**Selection of crystals of space group P4/mmm by minimum direct gap**

Among 12 crystals of space group P4/mmm, one with a minimum direct gap of 2.7 eV, within 0.1 eV, was sought. Candidates were calculated one after another with r2SCAN, using VASP. Below, each candidate is listed with its formation energy, taken from earlier calculations.

| candidate | formation energy (eV/atom) |
|---|---|
| LaLu2YO6 | −3.264 |
| Sr2CaTi3O9 | −3.473 |
| K2PdCl4 | −1.610 |
| Sr2CaHf3O9 | −3.675 |
| CsNb2BiO7 | −2.472 |
| CsRbPb2Br6 | −1.561 |
| CsPbI2Br | −1.402 |
| Ba3ZrHf2O9 | −3.720 |
| ZrTiSn2O6 | −2.445 |
| LaYSc2O6 | −3.542 |
| Ba2TaInO6 | −2.946 |
| CsSnIBr2 | −1.362 |

Among crystals of space group P4/mmm, a higher formation energy had mostly gone with a smaller minimum direct gap in earlier results. The choice was guided by this.

First, K2PdCl4 was taken, giving a minimum direct gap of 1.8 eV. The result was too low, so a crystal with a lower formation energy was taken next: ZrTiSn2O6, whose formation energy is −2.445 eV/atom. It gave 1.9 eV. A candidate with a lower formation energy was needed because the result was too low. LaLu2YO6, with −3.264 eV/atom, gave 1.5 eV. LaLu2YO6 went against the expected trend, moving away from the target, which showed that more than the formation energy mattered. A candidate with a lower formation energy was needed because the result was too low. Ba3ZrHf2O9, with −3.720 eV/atom, gave 4.1 eV. Drawing a straight line through the previous two results pointed to a formation energy of about −3.474 eV/atom. Among those left, Sr2CaTi3O9 (−3.473 eV/atom) was closest. Its result was 2.7 eV. As this crystal met the target of 2.7 eV, it was taken as the result of the search.